# Determination of the biaxial strain in the (111) plane at which InP (zinc blende) attains a specified phonon-limited electron mobility at 300 K

At what biaxial strain in the (111) plane does the phonon-limited electron mobility at 300 K of InP (zinc blende) reach 3949.9 cm²/(V s), within 10.0 cm²/(V s)? Calculations with PBEsol in Quantum ESPRESSO 7.5 are used to answer this. For the mobility, the bands were fitted to HSE06 in VASP, and the electron–phonon couplings come from a GGA in Quantum ESPRESSO. Calculations are available at the following settings only: -0.75, 0, +0.75 and +1.5 %.

At 0 %, the starting point, the result is 3701.9 cm²/(V s).

The value falls short of the target. As one run does not reveal the direction, +1.5 % is tried next, giving 3945.4 cm²/(V s).

That result lies within the tolerance, and the search is complete.